# Screening crystals that contain scandium for a chosen band gap

We search 16 crystals that contain scandium for one with a band gap of 2.705 eV, within 0.100 eV. Each candidate is calculated separately with PBE in GPAW. Before the calculations, the structures were relaxed with PBEsol. Each candidate's mean atomic mass is given here:

```
candidate         mean atomic mass (u)
SrScIr4 (F-43m)                 150.24
ScBiO3 (Cc)                      60.39
YScInN3 (Imm2)                   48.45
ScTa2AlO8 (P2)                   46.82
YSc2Ga3N6 (C2/m)                 39.34
YSc3InN5 (Cm)                    40.86
ScHfB2 (Pmc2_1)                  61.27
YScO3 (R32)                      36.37
ScFeSb2O6 (R3m)                  44.03
ScZn3 (P6_3/mmc)                 60.27
Sc2GeTe2Se2 (P1)                 82.24
ScNbSn4 (F222)                  102.12
ScVGaAs (Pmn2_1)                 60.14
Sc2AlBN4 (Pm)                    22.97
RbScS2 (R-3m)                    48.64
Y3ScSi6N8O6 (Cm)                 28.68
```

In crystals that contain scandium, a smaller band gap mostly goes with a higher mean atomic mass, according to earlier results. This guides the search.

1. First candidate: YScInN3, with 1.142 eV.
2. That falls short. A lower mean atomic mass should help, so we take Y3ScSi6N8O6 with 28.68 u. It yields 2.676 eV.

This crystal is the one we were looking for.